Runs with PET-OMAD-S in UPET 0.3.1 are used to find the share of Sc replaced by Al at which ScN (rock salt) reaches a Young's modulus of 431.8 GPa. A deviation of up to 10.0 GPa is accepted. Runs are possible only at 0, 50, 75 and 100 %.

The first run, at 75 %, gives 466.6 GPa.

Too high so far. To find the direction, we try 50 %. The result is 406.4 GPa. The target of 431.8 GPa lies between the results for 50 % and 75 %. Neither result is within the tolerance. The closer one is 50 %, with 406.4 GPa. A straight line between the two results reaches the target at about 61 %.